At which pressure does the lattice parameter c of Se (P3_221) come to 5.137 Å, within 0.001 Å? I settle this with PBE+D3(BJ) calculations in the unnamed plane-wave code. My calculations are restricted to the settings 0, 0.5, 1 and 1.5 GPa, so I cannot evaluate any value in between.

Run 1 is at 0 GPa. It gives 5.131 Å. 1 GPa is my second choice: the first run sat at one end of the available settings and returned a value that was too low, so the remaining options all lie on one side. The run with 1 GPa gives 5.143 Å. I estimate the target at about 0.50 GPa with a straight line through the previous two runs. Running at 0.5 GPa, the nearest setting, I obtain 5.137 Å. The target of 5.137 Å is reached at 0.5 GPa, with 5.137 Å. This concludes the search after three runs.